The in-plane stress of FeB2 (Pnma) as a function of biaxial strain in the (010) plane

For FeB2 (Pnma), we want the biaxial strain in the (010) plane at which its in-plane stress equals 13.264 GPa within 1.000 GPa. Runs with PET-OMat-S+D3(BJ) in UPET settle this. Calculations were possible only at -2, -1, +1 and +2 %.

At +1 %, the first calculation gives 6.612 GPa. The value so far is too low. Since more stretching needs more tensile stress, the next setting should lie on the side that corrects this, so we try +2 %, which gives 12.661 GPa. The result is within the tolerance, so the search is complete after two runs in total.